We search 13 crystals with the rock-salt structure for a band gap of 0.8 eV, within 0.2 eV. Each candidate is calculated in turn with PBE in Elk 10.4.9. The geometries come from an earlier relaxation with r2SCAN. The mean atomic mass of each candidate is already known. The table lists it.

```
candidate	mean atomic mass (u)
LaSb	130.3
GeTe	100.1
CdSe	95.7
AlN	20.5
LaP	84.9
AgBr	93.9
LiBr	43.4
ZnS	48.7
CdO	64.2
PbS	119.6
TaP	106.0
CaSe	59.5
AgCl	71.7
```

For crystals with the rock-salt structure, a higher mean atomic mass mostly goes with a smaller band gap. The search uses this trend to pick candidates.

1. CdSe is calculated first. It gives 0.0 eV.
2. Too low. The next candidate should have a lower mean atomic mass. LaP, at 84.9 u, gives 0.0 eV.
3. This is too low. So a crystal with a lower mean atomic mass is next: AgCl, with a mean atomic mass of 71.7 u. It gives 0.9 eV.

This meets the target of 0.8 eV, so the search ends here.